At which biaxial strain in the (001) plane does the volume per atom of GaIn2As3 (I-4m2) reach 25.9 Å³, within 0.1 Å³? We answer this with calculations using PBEsol in VASP. Only the following settings can be used in a run: -3, -1.5, 0, +1.5 and +3 %.

Starting at 0 %, the calculation gives 26.3 Å³. At this point the result is too high. It is known that stretching a crystal usually gives it more volume. Applying this, the next setting is −3 %, and the run gives 25.5 Å³. A linear estimate from the last two runs puts the target near −1.5 %. We use the closest available setting, −1.5 %. It gives 25.9 Å³. This result is within the tolerance, and the search ends after three runs.